At which biaxial strain in the (0001) plane does the mean nearest-neighbour distance of Zr4Al3 (P6/mmm) reach 2.7583 Å, within 0.0030 Å? Calculations with r2SCAN in VASP are used to answer this question. Within this study, a crystal can be computed at -2.4, -1.2, 0, +1.2 and +2.4 % only.

A first calculation at 0 % yields 2.7931 Å. It is well established that stretching a crystal usually moves its atoms apart. As the current result was too high, the setting −2.4 % was the sensible next choice, and it returned 2.7599 Å. This meets the target within the tolerance, and two runs were needed in all.